Searching vanadium-doped crystals for a target maximum gap near the Fermi level

This entry looks for a maximum gap near the Fermi level of 2.972 eV, to within 0.100 eV, among 11 vanadium-doped crystals, calculating one candidate at a time with r2SCAN+rVV10 in the unnamed code. From earlier runs, the distance to the site's neighbours of each candidate is as follows.

| candidate | crystal structure | defect | mean distance to neighbours (Å) |
|---|---|---|---|
| HfSiO4 | I4_1/amd | V-doped, cell of 48 atoms | 1.7536 |
| Ag2WSe4 | – | V-doped, sheet, cell of 28 atoms | 2.3163 |
| MoS2 | P6_3/mmc | V-doped, cell of 24 atoms | 2.3493 |
| InGaZnO4 | R3m | V-doped, cell of 28 atoms | 2.0661 |
| SrTiO3 | I4/mcm | V-doped, cell of 40 atoms | 2.6984 |
| Cu2SiS3 | Cc | V-doped, cell of 36 atoms | 2.2576 |
| ZnAg2GeTe4 | I-4 | V-doped, cell of 32 atoms | 2.5824 |
| BaZrO3 | I4/mcm | V-doped, cell of 40 atoms | 1.9872 |
| ZrSiO4 | I4_1/amd | V-doped, cell of 48 atoms | 1.7542 |
| ZnAg2SnS4 | I-42m | V-doped, cell of 32 atoms | 2.2337 |
| PbTiO3 | P4mm | V-doped, cell of 40 atoms | 1.9043 |

Among vanadium-doped crystals, a larger distance to the site's neighbours has mostly gone with a smaller maximum gap near the Fermi level in earlier results, so the choice is made with that in mind. The search starts with V-doped InGaZnO4, whose maximum gap near the Fermi level comes out at 1.383 eV. Since this falls short, a candidate with a smaller distance to the site's neighbours is chosen: V-doped HfSiO4 (1.7536 Å), which returns 2.963 eV. That matches the target within tolerance, and the search ends with this crystal.